Calculations with r2SCAN+D3(BJ) in GPAW were used to determine at which strain along [100] under uniaxial stress the volume per atom of RbLiSe (P4/nmm) comes to 25.82 Å³, within 0.03 Å³. Runs are available at -2.4, -1.2, 0, +1.2 and +2.4 % and at no other settings, which means the setting in question can only be one of these.

The search begins at 0 %, where the result is 25.87 Å³.

It is known that stretching a crystal usually gives it more volume. With the current value too high, this pointed the search toward -2.4 %, and the run there gave 25.56 Å³.

The runs at -2.4 % and 0 % fall on either side of the target, and a run at -1.2 %, between them, gives 25.72 Å³.

Here the search stops short of success: the target 25.82 Å³ lies between the results for -1.2 % and 0 %, with no setting in between, and neither result is within the tolerance. The closer one is 0 %, at 25.87 Å³, and linear interpolation suggests about -0.4 %.

Each run mentioned above appears in the table that follows, listed in the sequence in which it was made.

```
strain (%)	volume per atom (Å³)
0	25.87
-2.4	25.56
-1.2	25.72
```